At which biaxial strain in the (001) plane does the minimum direct gap of TaNbO5 (P2/m) reach 2.65 eV, within 0.01 eV? To answer this I ran calculations with PBE in VASP. Only the settings 0, +0.75, +1.5 and +2.25 % can be run, and no values in between.

At 0 %, the first calculation gave 2.68 eV. With the extreme setting of the first run giving too high a result, every remaining candidate lay on a single side of it. Of these, +1.5 % was tried next, and the calculation returned 2.61 eV.

The last two runs, joined by a straight line, suggest about +0.64 %. At +0.75 %, the nearest setting available, the result was 2.65 eV. With 2.65 eV at +0.75 %, the target of 2.65 eV is met, after three runs.